**Search over strain along [010] under uniaxial stress for the density of TaNbMo3 (Cm)**

Search over strain along [010] under uniaxial stress for TaNbMo3 (Cm). Target density: 11.35 g/cm³ ± 0.01 g/cm³. Method PET-MAD-S 1.6, program UPET. Runs are possible only at -2, -1, 0, +1 and +2 %.

The starting run, at −1 %, yields 11.30 g/cm³. As stretching a crystal usually lowers its density, a value that is too low calls for a step toward −2 %. That run gives 11.35 g/cm³. This is within tolerance of the target, so the search ends.